# Determination of the share of As replaced by P that yields a prescribed maximum zone-centre vibration frequency in InAs (zinc blende)

For InAs (zinc blende), the share of As replaced by P giving a maximum zone-centre vibration frequency of 307 cm⁻¹ within 2 cm⁻¹ is searched for, using MACE-MPA-0 as implemented in MACE. The settings considered here are restricted to 0, 25, 50, 75 and 100 %.

At 25 %, a value of 289 cm⁻¹ is obtained. As the value lies below the target and one run alone does not indicate the trend, 75 % is tried next, giving 306 cm⁻¹. The required setting is 75 %, for which 306 cm⁻¹ is found.